Which biaxial strain in the (11-20) plane gives Cu5AuI6 (P3m1) a minimum direct gap of 0.799 eV within 0.007 eV? Calculations with PBEsol in VASP answer this. Only -2, -1, 0, +1 and +2 % can be used as settings for the runs.

We start at -1 % and obtain 0.779 eV.

The value is too low, but a single point gives no direction. At +1 % the result is 0.713 eV.

By a linear estimate, the target lies at about -1.6 %. The next run uses -2 %, the nearest available, and gives 0.799 eV.

That matches the target of 0.799 eV within the tolerance, and the search stops here.

The runs, in the order in which they were made:

```
strain (%)	minimum direct gap (eV)
-1	0.779
1	0.713
-2	0.799
```